# Setting the volume per atom of LaTe (rock salt) by means of biaxial strain in the (110) plane

The volume per atom of LaTe (rock salt) depends on the biaxial strain in the (110) plane. The aim is a value of 32.383 Å³, within 0.050 Å³. The runs use PBEsol in VASP. Calculations are available only at -1.5, -0.75, 0, +0.75 and +1.5 %.

The first run is at +1.5 %. It gives 33.118 Å³. A result that is too high calls for a change of setting. The change is chosen because stretching a crystal usually gives it more volume. 0 % is taken next. It yields 32.612 Å³. The straight line through the last two points gives -0.68 %. The nearest possible setting is -0.75 %. There the value is 32.362 Å³. The tolerance is met. The search took three runs in total.